The question is at which biaxial strain in the (0001) plane the in-plane stress of SiC (wurtzite) reaches 2.003 GPa. A tolerance of 0.500 GPa is allowed. Calculations with CHGNet 0.3.0 in the chgnet package answer it. The available settings are -1.5, -0.75, +0.75 and +1.5 %. No others can be used.

First run: at −0.75 %, the value is −2.324 GPa. The value so far is too low. We know that more stretching needs more tensile stress. The next setting is therefore +1.5 %. It gives 4.684 GPa. A straight line through the last two runs reaches the target at about +0.64 %. The nearest available setting is +0.75 %. It gives 2.307 GPa. This is within the tolerance. The search ends.